# Finding the share of B replaced by Al that gives BN (zinc blende) the wanted transverse speed of sound

We want the share of B replaced by Al at which BN (zinc blende) has a transverse speed of sound of 9.8 km/s, to within 0.2 km/s. To find it we run PET-OMAD-S in UPET at several settings. The setup allows runs at 0, 25, 50, 75 and 100 % and at nothing in between.

At 25 % the result is 8.1 km/s. We are below the target and do not yet know which way to move. So the next run is at 50 %, which gives 7.0 km/s. Since the last step took us further off, the next setting is 0 %, on the opposite side. It yields 9.8 km/s. The result lies within the tolerance, and we stop the search at this point.